Target: a volume per atom of 17.290 Å³ for Ti3Ag (Cu3Au type), within 0.020 Å³. The setting varied is biaxial strain in the (001) plane, and each run is carried out with PET-OMat-S in UPET 0.3.1. The permitted settings are fixed at -2, -1, 0, +1 and +2 %, and no other values can be requested.

Starting at 0 % gives a value of 17.161 Å³. At this point the result is too low. It is known that stretching a crystal usually gives it more volume, so the search moves to +2 %, obtaining 17.397 Å³. Drawing a straight line through the two most recent points suggests about +1.1 %. The closest setting that can be used is +1 %, yielding 17.290 Å³. That is within the tolerance of the target value, and no further runs are needed.